The aim is to find the strain along [0001] under uniaxial stress at which the volume per atom of Ti4WC5 (R-3m) comes to 10.240 Å³, within 0.010 Å³. Calculations with PET-OMat-S in UPET 0.3.1 are used for this. Runs can be carried out at the following settings only: 0, +1.2, +2.4 and +3.6 %.

The first run, at +1.2 %, gives 10.305 Å³.

It is known that stretching a crystal usually gives it more volume. With the current value too high, this points to 0 % as the next setting, which gives 10.242 Å³.

The target is 10.240 Å³, and this result falls within the tolerance. The search ends after two runs.